**Tuning the lattice parameter a of PHF2 (P2_12_12_1) through the pressure**

This search looks for the pressure that gives PHF2 (P2_12_12_1) a lattice parameter a of 3.9888 Å, within 0.0200 Å. Each run is a calculation with rev-vdW-DF2 in VASP. Runs were possible at a fixed set of values, namely 0, 1.5, 3 and 6 GPa.

The search begins at 0 GPa, which gives 4.3532 Å. The result is too high. Basic physics says that pressure usually shortens the lattice parameters. This makes 1.5 GPa the sensible next setting. It returns 4.2085 Å. A straight line through the last two runs reaches the target at about 3.8 GPa. The nearest available setting is 3 GPa, which gives 4.1180 Å. A linear estimate from the last two runs puts the target near 5.1 GPa. We run at 6 GPa, the nearest setting. The result is 3.9952 Å. This result is close enough to the target of 3.9888 Å. The search is over after four runs.